Calculations with PBE in VASP are used to find which of 13 crystals that contain magnesium reaches an elastic constant C13 of 43.40 GPa, within 3.00 GPa. We go through the candidates one by one.

The formation energy of each candidate has been calculated before. These results are collected below.

```
candidate  structure  formation energy (eV/atom)
Mg2ZnCdS4      I-42m                      -1.064
Mg2ZnS3         P3m1                      -1.203
Mg4TeSe2S       P3m1                      -1.175
MgTe        wurtzite                      -0.878
KMgSb         P4/nmm                      -0.592
MgHgTe2         P3m1                      -0.506
CaLiMg2       P4/mmm                      -0.061
Mg4NbAlO8        I-4                      -2.715
MgSiO3           R-3                      -2.719
MgZnO2         P-6m2                      -2.034
MgGa2P2     P6_3/mmc                      -0.393
Mg3HgS4         P3m1                      -1.090
MgAlGaSe4        R3m                      -0.766
```

In earlier results for crystals that contain magnesium, crystals with a higher formation energy mostly show a lower elastic constant C13. The choice of candidate follows this trend.

The search opens with CaLiMg2, whose elastic constant C13 turns out to be 20.02 GPa. Too low. To bring the value up, we move to a lower formation energy. The next candidate is MgTe with -0.878 eV/atom, and it gives 23.16 GPa. The result falls short of the target. So we look for a lower formation energy and take Mg2ZnS3, with -1.203 eV/atom. Its result is 37.22 GPa. We are below the target, so the next crystal should have a lower formation energy. MgZnO2 fits, with -2.034 eV/atom, and gives 95.21 GPa. In all, four runs were made, and none produced the crystal we were after. The rule that steered the search, read together with these results, places the wanted formation energy between -2.034 eV/atom and -1.203 eV/atom. No untried candidate has a value there. The closest was Mg2ZnS3, at 37.22 GPa.